The aim is a substitution energy of −0.656 eV, within 0.100 eV, among 11 point defects in crystals that contain lithium. Each candidate gets its own MACE-MPA-0 calculation in MACE. Distances to the site's neighbours for each candidate, from earlier calculations:

```
candidate	crystal structure	defect	mean distance to neighbours (Å)
Li4Mg3Cd	R-3m	In-doped, cell of 32 atoms	2.911
Ba3Na2SrLi2H12	P-4m2	Hg-doped, cell of 40 atoms	2.032
LiAl2Pd	Heusler	Mn-doped, cell of 32 atoms	2.606
LiMg2	P-3m1	Pb-doped, cell of 24 atoms	3.212
Li2ZnSnSe4	I-4	Fe-doped, cell of 32 atoms	2.415
Li2TiSiO5	P4/nmm	Zr-doped, cell of 36 atoms	1.936
SrLi4Se2Br2	P4/mmm	Te-doped, cell of 36 atoms	2.661
LiFeP	P4/nmm	Mo-doped, cell of 24 atoms	2.347
LiGaSe2	P-4m2	Cd-doped, cell of 32 atoms	2.663
CaLi2SiO4	I-42m	Ge-doped, cell of 32 atoms	1.774
Li2TaNbO6	R3	Cd-doped, cell of 40 atoms	2.340
```

Earlier results for point defects in crystals that contain lithium show that those with a larger distance to the site's neighbours mostly have a lower substitution energy. This guides the choice among the candidates.

Mn-doped LiAl2Pd is calculated first and gives 0.290 eV. Too high. Next is In-doped Li4Mg3Cd, which has a larger distance to the site's neighbours (2.911 Å), giving −0.706 eV. Close enough to −0.656 eV. This crystal is the one, found after two runs.